Target: a shortest interatomic distance of 2.345 Å for NiGe (Pnma), with a tolerance of 0.002 Å. We vary the pressure and calculate each case with PBE in the unnamed plane-wave code. The available runs are at -2, -1, 0, 0.9, 2.1, 4.5, 9, 15, 22.5 and 30 GPa only.

The first run, at 0 GPa, gives 2.354 Å.

The current value is too high, and pressure usually brings the atoms closer together. So the next run uses 9 GPa. The result is 2.322 Å.

From the last two runs, a straight line gives about 2.53 GPa. Closest available is 2.1 GPa, which gives 2.345 Å.

That is inside the tolerance. No further runs are needed.